There are 12 crystals that contain tantalum to choose from. We want one whose density is 6.91 g/cm³, within 0.20 g/cm³, and we calculate one candidate at a time with SevenNet-0 in SevenNet 0.13.0. The table below gives the mean atomic mass of each candidate, which is known in advance.

```
candidate            mean atomic mass (u)
TaSi4C5 (R3m)                       35.33
TaNb5As2P4 (Imm2)                   76.60
Ta3Nb2CrN6 (P3)                     72.06
NaLiTa2O6 (Cmmm)                    48.78
HfTaN2 (P3m1)                       96.86
Zr2TaNbN4 (Pmm2)                    64.04
ScTaO4 (P2_1/c)                     48.32
Ta2V2Si4AsP3 (I4mm)                 62.00
Ta2CO (P-6m2)                       97.48
Ca2TaFeO6 (P4/mmm)                  41.29
TaNbP2 (P-3m1)                      83.95
YTaO4 (P-4m2)                       55.64
```

We can make use of earlier results for crystals that contain tantalum. In those, the mean atomic mass and the density mostly rise together, so a higher mean atomic mass points to a higher density.

We begin with Ca2TaFeO6. Its density comes out as 5.44 g/cm³. Too low. To bring the value up, we move to a higher mean atomic mass. The next candidate is YTaO4 with 55.64 u, and it gives 7.96 g/cm³. The last two results define a straight line. It reaches the target at a mean atomic mass of roughly 49.66 u, so we take NaLiTa2O6, with 48.78 u. The result is 6.79 g/cm³. That is close enough to 6.91 g/cm³, and the search ends with this crystal.